A search over share of Se replaced by S for the wanted lattice parameter a of WSe2 (single layer)

The goal is a lattice parameter a of 3.21 Å for WSe2 (single layer), within 0.01 Å. We look for the share of Se replaced by S that gives it. The runs use Stillinger-Weber in LAMMPS. There are runs at 0, 33.3, 50, 83.3 and 100 %. Those are the only settings we can use.

The search begins at 83.3 %, which gives 3.16 Å.
We are below the target. To learn which way to move, we run at 50 %. The result is 3.21 Å.
This is close enough to 3.21 Å. We are done, after two runs.